Among 9 crystals of space group P6_3/mmc that contain nitrogen, I search for a density of states near the Fermi level of 0.522 states/eV per atom within 0.020 states/eV per atom, using r2SCAN+rVV10 in the unnamed code for one candidate after another.

The mean atomic mass of each candidate is already known and is listed below.

| candidate | mean atomic mass (u) |
|---|---|
| V2AlN | 35.72 |
| Hf2InN | 121.45 |
| Ti2AlN | 34.18 |
| MgSc2N | 32.06 |
| Nb2AlN | 56.70 |
| Cr2AlN | 36.25 |
| V2InN | 57.68 |
| Zr2InN | 77.82 |
| Ti2InN | 56.14 |

My choice was guided by earlier results for crystals of space group P6_3/mmc that contain nitrogen. In these, a higher mean atomic mass mostly comes with a lower density of states near the Fermi level. I start with Nb2AlN, whose density of states near the Fermi level comes out at 0.262 states/eV per atom. Since the value is below the target, I choose MgSc2N, whose mean atomic mass is lower at 32.06 u. Its result is 0.927 states/eV per atom. A linear estimate gives a mean atomic mass of about 47.07 u. The nearest remaining candidate is Ti2InN with 56.14 u, and its result is 0.522 states/eV per atom. It matches the target of 0.522 states/eV per atom, so the search ends with this crystal.